Using VASP 6.6.1 with TPSS, we search for the pressure at which Ge5Sn (P3m1) reaches a density of 5.67 g/cm³, within 0.02 g/cm³. Calculations are available only at the following settings: 0, 1.5, 3 and 6 GPa.

We start at 0 GPa and obtain 5.18 g/cm³. The value so far is too low. Since pressure raises the density, the next setting should lie on the side this indicates, so we try 3 GPa. It gives 5.44 g/cm³. From a straight line through the two most recent results, the target lies at about 5.7 GPa. So the next run is at 6 GPa, the nearest available setting. It gives 5.66 g/cm³. The search therefore ends after three runs, since the result is within the tolerance.

The following table gathers every run from this section, in the order in which it was performed.

| pressure (GPa) | density (g/cm³) |
|---|---|
| 0 | 5.18 |
| 3 | 5.44 |
| 6 | 5.66 |